We want to find, among 11 crystals that contain lutetium, a crystal with a formation energy of −2.93 eV/atom, allowing 0.10 eV/atom either way. The formation energy is calculated for one candidate after another with MACE-MPA-0 in MACE.

Earlier calculations give the mean nearest-neighbour distance for every candidate, as shown in the following table.

```
candidate           mean nearest-neighbour distance (Å)
LuGaO3 (R3m)                                     2.0962
LuTe (WC type)                                   3.0571
LuScZr2O7 (Imma)                                 2.1309
LaLuZr2O7 (Imma)                                 2.1561
LuYTaNbO8 (P2)                                   1.9869
LuTaGe2O6 (P4/mmm)                               2.1449
Lu2ZnS4 (spinel)                                 2.4777
Ba2LuSbO6 (Fm-3m)                                2.2279
LuSc2BiO6 (R32)                                  2.1285
Lu2Zr2O7 (Fd-3m)                                 2.1428
LuYInNi2 (Amm2)                                  2.6385
```

For crystals that contain lutetium, earlier results suggest that a larger mean nearest-neighbour distance usually goes with a higher formation energy. This helps us decide which candidate to try.

Starting with LuScZr2O7, we get a formation energy of −3.46 eV/atom. We are below the target, so we go to Ba2LuSbO6, whose mean nearest-neighbour distance of 2.2279 Å is larger. This gives −2.87 eV/atom. This is within the tolerance of the target, so this crystal is the one we were looking for.